### Searching crystals of space group I4mm for a given shear modulus

Our goal is to find, among 8 crystals of space group I4mm, a crystal with a shear modulus of 80.2 GPa, to within 3.0 GPa. The shear modulus is calculated with PBEsol in VASP, one candidate at a time. Here is the volume per atom for each candidate, known from earlier calculations:

\begin{tabular}{lr}
\hline
candidate & volume per atom (Å³) \\
\hline
FeCoNi & 10.65 \\
CsRb3I2Br2 & 38.80 \\
Cs3RbI2Br2 & 41.04 \\
Zr3HfSi4S4 & 16.48 \\
LaGa3Pt & 19.61 \\
K4Mg4Sb3As & 30.17 \\
AlCoAg & 13.39 \\
TiAlRu & 14.44 \\
\hline
\end{tabular}

Earlier results for crystals of space group I4mm show that those with a larger volume per atom mostly have a lower shear modulus, and we use this to guide the choice.

Our first choice is AlCoAg, and we get 64.3 GPa.

As the result falls short of the target, FeCoNi, with a smaller volume per atom of 10.65 Å³, is calculated next and gives 80.2 GPa.

This is the one, so we stop the search here.